Task for PbTiO3 (Amm2): tune the biaxial strain in the (001) plane until the volume per atom hits 13.31 Å³, within 0.04 Å³. All runs use MACE-MPA-0 in MACE. The only settings we can calculate are -2, -1, 0, +1 and +2 %.

At +2 % the calculation returns 13.48 Å³. So far the value is too high, and stretching a crystal usually gives it more volume. This points to +1 % as the next setting. It gives 13.29 Å³.

This is within the tolerance, so the search stops here. Between the runs, interpolation places exactly 13.31 Å³ at roughly +1.11 %.